### Search over pressure for a target volume per atom in Rb2VAsP (Immm)

Using PBEsol in VASP, the pressure is varied until the volume per atom of Rb2VAsP (Immm) lies within 0.300 Å³ of 26.446 Å³. Runs are possible at 0, 1.5, 3 and 4.5 GPa only, so the answer has to be one of these settings.

With the setting at 0 GPa, the first result is 27.266 Å³.

It is known that pressure lowers the volume per atom. With the current value too high, this points to 1.5 GPa, and the result there is 25.855 Å³.

None of the settings meets the tolerance. The results for 0 GPa and 1.5 GPa, which are neighbours, lie on either side of 26.446 Å³. Closest is 1.5 GPa with 25.855 Å³, and linear interpolation between the two places the target near 0.9 GPa.